Finding the biaxial strain in the (0001) plane that gives Re3MoTe4S4 (R3m) a desired mean nearest-neighbour distance

We want to find the biaxial strain in the (0001) plane at which Re3MoTe4S4 (R3m) has a mean nearest-neighbour distance of 2.4889 Å, to within 0.0010 Å, using SevenNet-l3i5 calculations in SevenNet 0.13.0. Calculations are available only at the following settings: -3, -1.5, 0, +1.5 and +3 %.

The search opens with a run at +1.5 %, which gives 2.5042 Å. With the result too high, we can rely on a simple physical fact: stretching a crystal usually moves its atoms apart. The setting that this suggests next is 0 %, and it gives 2.4995 Å. Following a straight line through the previous two results leads to about -3.4 %, so the next run is at -3 %. It gives 2.4891 Å. Since this agrees with 2.4889 Å within the tolerance, the search is complete after three runs.